Which shear strain between [001] and [110] gives Li2O (antifluorite) a mean nearest-neighbour distance of 1.9815 Å, to within 0.0010 Å? Calculations with PBE in VASP are used to find out. Consider only 0, +0.75, +1.5 and +2.25 %, since runs at any other setting are not possible here.

At 0 %, the calculation yields 2.0024 Å. At the outermost setting the value is too high. The remaining candidates all lie on one side, and the next is +0.75 %. This run gives 1.9956 Å.

From the last two runs, a linear estimate gives +2.31 %. The run at the nearest setting, +2.25 %, yields 1.9821 Å. This meets the target of 1.9815 Å within the tolerance. The search ends after three runs.